The target is a formation energy of −0.90 eV/atom, with a tolerance of 0.03 eV/atom, among 12 crystals that contain lithium. Each candidate is calculated separately with r2SCAN+SOC in the unnamed plane-wave code.

For each candidate the mean atomic mass is already available, as listed here.

| candidate | structure | mean atomic mass (u) |
|---|---|---|
| LiPt7 | Fm-3m | 171.56 |
| Li9Bi2Sb | Immm | 50.18 |
| LiIn2BiSe2 | I-4m2 | 100.58 |
| Rb2LiAu3 | P-3m1 | 128.13 |
| LiGaS2 | I-42d | 35.20 |
| CaLiSn | P-6m2 | 55.24 |
| RbLi2Au3 | P-3m1 | 115.04 |
| Li2ZnSiSe2S2 | C2 | 41.18 |
| LiPt8 | I4/mmm | 174.18 |
| Li2HgPbTe4 | I-42m | 116.51 |
| CaLiPb | P-6m2 | 84.74 |
| LiGaSnS4 | I-4 | 46.23 |

The choice follows a trend seen in earlier results for crystals that contain lithium: those with a higher mean atomic mass mostly have a higher formation energy as well. I started with LiGaS2 and got a formation energy of −1.21 eV/atom. To bring the value up, the next candidate has a higher mean atomic mass: CaLiPb (84.74 u). The result is −0.63 eV/atom. A linear estimate from the last two points places the target near a mean atomic mass of 61.68 u. The nearest candidate left is CaLiSn (55.24 u), which gives −0.64 eV/atom. To bring the value down, the next candidate has a lower mean atomic mass: Li2ZnSiSe2S2 (41.18 u). The result is −1.07 eV/atom. From the last two results, the linear estimate is a mean atomic mass of about 46.74 u. Among those left, LiGaSnS4 is nearest with 46.23 u. It gives −0.88 eV/atom. This is close enough to −0.90 eV/atom, and the search ends here after five runs.